At which biaxial strain in the (0001) plane does the density of GaInO3 (R-3) reach 6.83 g/cm³, within 0.02 g/cm³? Calculations with PBE in the unnamed code answer this. Values are available at -2, -1, 0, +1 and +2 %. Other settings have no entries.

First run: at 0 %, 6.67 g/cm³.

Because stretching a crystal usually lowers its density, a value that is too low calls for a move to -1 %. The run with -1 % gives 6.75 g/cm³.

A linear estimate from the last two runs gives about -2.0 %. We run at the nearest setting, -2 %, and get 6.83 g/cm³.

The result is within the tolerance, so no further run is needed.